Among 12 sheets that contain platinum, one with a minimum direct gap of 2.00 eV, within 0.05 eV, is sought. Candidates are calculated one at a time with LDA in SIESTA 5.4.2. For each candidate, the mean nearest-neighbour distance is known from earlier calculations:

| candidate | form | mean nearest-neighbour distance (Å) |
|---|---|---|
| PtSn2S6 | single layer | 2.4606 |
| PtSnSe4 | single layer | 2.5543 |
| HfPtSe3S | single layer | 2.4843 |
| PtS2 | single layer | 2.3761 |
| PtO2 | single layer | 2.0157 |
| Pt2SnSe3S3 | 2 layers | 2.4404 |
| PtAsF | single layer | 2.3146 |
| HfPtTe2Se2 | single layer | 2.5984 |
| PtSe2 | parallel, Se over a deeper Se | 2.5152 |
| PdPtS4 | single layer | 2.3635 |
| Pt3Se5S | single layer | 2.4630 |
| PtSnSe2S2 | single layer | 2.4582 |

Among sheets that contain platinum, a larger mean nearest-neighbour distance mostly goes with lower values of minimum direct gap, according to earlier results. The search uses this. Calculated first, Pt3Se5S gives 1.36 eV. That is too low, so a crystal with a smaller mean nearest-neighbour distance comes next: PtAsF, with 2.3146 Å. It gives 2.03 eV. This crystal is the one looked for, found after two runs.